Using PET-OMat-S+D3(BJ) in UPET, runs at several settings of the share of As replaced by Sb are made until the lattice parameter a of In4As3P (P-43m) lies within 0.02 Å of 6.29 Å. Calculations are available only at 0, 33.3, 66.7 and 100 %.

At 33.3 %, the first run yields 6.17 Å.

The result is too low. With only one point the direction is unknown, so the next run is at 0 %, giving 6.06 Å.

A linear estimate from the last two runs places the target near 70 %. The closest setting that can be run is 66.7 %, and it gives 6.28 Å.

This run is within the tolerance, and the search concludes after three runs.